### A search for a given Young's modulus among crystals of space group Pm-3m

Task: among 8 crystals of space group Pm-3m, find one with a Young's modulus of 399 GPa, within 10 GPa. Each candidate is calculated separately with r2SCAN in the unnamed code.

Known from earlier calculations, the mean nearest-neighbour distance of each candidate is given in the following table.

```
candidate  mean nearest-neighbour distance (Å)
YGa3N4                                  2.2314
YIn3N4                                  2.3635
Cd4SO3                                  2.4591
CaSn3Se3S                               2.9769
TaV3C4                                  2.1241
Ti3AlC                                  2.2561
Sc3NbN4                                 2.2262
Lu3PbS4                                 2.7636
```

In earlier results for crystals of space group Pm-3m, crystals with a larger mean nearest-neighbour distance mostly show a lower Young's modulus. That is the rule used here to select candidates.

The search begins with YGa3N4, whose Young's modulus is 296 GPa.

With the value below the target, TaV3C4 is chosen for its smaller mean nearest-neighbour distance of 2.1241 Å. It yields 556 GPa.

Next, a linear estimate from the last two results gives a mean nearest-neighbour distance of about 2.1889 Å, so Sc3NbN4 (2.2262 Å) is calculated. It gives 443 GPa.

No untried candidate has a mean nearest-neighbour distance between 2.2262 Å and 2.2314 Å, which is where the results so far and the search rule place the wanted crystal. With that, the search is over after three runs. The nearest value came from Sc3NbN4: 443 GPa.